## Screening of bismuth-doped crystals that contain germanium for a chosen substitution energy

This search looks through 15 bismuth-doped crystals that contain germanium for a substitution energy of 3.711 eV, within 0.100 eV. I ran PBEsol calculations in the unnamed plane-wave code for one candidate after another.

Earlier calculations provide the change in volume per atom for all candidates. I list them here.

<table>
<tr><th>candidate</th><th>crystal structure</th><th>defect</th><th>change in volume (%)</th></tr>
<tr><td>GeSn2Te4</td><td>P-1</td><td>Bi-doped, cell of 35 atoms</td><td>0.8</td></tr>
<tr><td>CdCu2GeS4</td><td>Pmn2_1</td><td>Bi-doped, cell of 32 atoms</td><td>3.2</td></tr>
<tr><td>Si5Ge7</td><td>C2</td><td>Bi-doped, cell of 36 atoms</td><td>1.9</td></tr>
<tr><td>Zr3Ti3SiGe2</td><td>P-62m</td><td>Bi-doped, cell of 54 atoms</td><td>1.1</td></tr>
<tr><td>Ru4Si3Ge</td><td>R3</td><td>Bi-doped, cell of 32 atoms</td><td>3.2</td></tr>
<tr><td>ZrGeO4</td><td>P4/nbm</td><td>Bi-doped, cell of 24 atoms</td><td>5.5</td></tr>
<tr><td>Ge3Sn</td><td>P3m1</td><td>Bi-doped, cell of 36 atoms</td><td>2.2</td></tr>
<tr><td>Pt2SiGe</td><td>P2_1/m</td><td>Bi-doped, cell of 32 atoms</td><td>3.2</td></tr>
<tr><td>CdGeAs2</td><td>I-42d</td><td>Bi-doped, cell of 40 atoms</td><td>2.2</td></tr>
<tr><td>GeNi2O4</td><td>spinel</td><td>Bi-doped, cell of 28 atoms</td><td>6.6</td></tr>
<tr><td>Mg2GeO4</td><td>spinel</td><td>Bi-doped, cell of 56 atoms</td><td>2.8</td></tr>
<tr><td>Ca3GeO</td><td>Imma</td><td>Bi-doped, cell of 30 atoms</td><td>1.2</td></tr>
<tr><td>Cd2SiGeO6</td><td>R3</td><td>Bi-doped, cell of 40 atoms</td><td>5.0</td></tr>
<tr><td>Si2GeO6</td><td>C2</td><td>Bi-doped, cell of 36 atoms</td><td>3.5</td></tr>
<tr><td>MgGeP2</td><td>I-42d</td><td>Bi-doped, cell of 40 atoms</td><td>1.2</td></tr>
</table>

For bismuth-doped crystals that contain germanium, earlier results show that a larger change in volume per atom mostly goes with a higher substitution energy, and I choose the next candidate on that basis.

Starting candidate: Bi-doped Pt2SiGe, result 2.197 eV. Since the value falls short of the target, I took Bi-doped Cd2SiGeO6, whose change in volume per atom is larger at 5.0 %. The result was 6.308 eV. Linear estimate: change in volume per atom of about 3.9 %. Nearest remaining candidate: Bi-doped Si2GeO6, 3.5 %. Result: 3.701 eV. This crystal is the one I was looking for.